Using LDA in SIESTA 5.4.2, we search for the biaxial strain in the (001) plane at which the minimum direct gap of Mo4Se3S5 (Pm) comes to 1.180 eV, allowing a deviation of 0.010 eV. A relaxation with PBE+D3(BJ) precedes these calculations and fixes the crystal structures. Our calculations admit no settings other than -2.4, -1.6, -0.8 and 0 %.

At 0 %, the starting point, the calculation yields 1.260 eV. An extreme setting starts the search, and its result exceeds the target. This leaves candidates on one side only. Among them, −0.8 % comes next and gives 1.212 eV. A straight line through the last two runs reaches the target at about −1.33 %. The nearest available setting is −1.6 %, and it gives 1.159 eV. The search ends without a setting inside the tolerance. The results for −1.6 % and −0.8 %, which are adjacent, bracket the target 1.180 eV. Of these, −1.6 % comes closest and gives 1.159 eV. Interpolating linearly between them yields about −1.28 % for the target.

The table that follows records each of these runs, arranged in the order in which they took place.

\begin{tabular}{lr}
\hline
strain (\%) & minimum direct gap (eV) \\
\hline
0 & 1.260 \\
-0.8 & 1.212 \\
-1.6 & 1.159 \\
\hline
\end{tabular}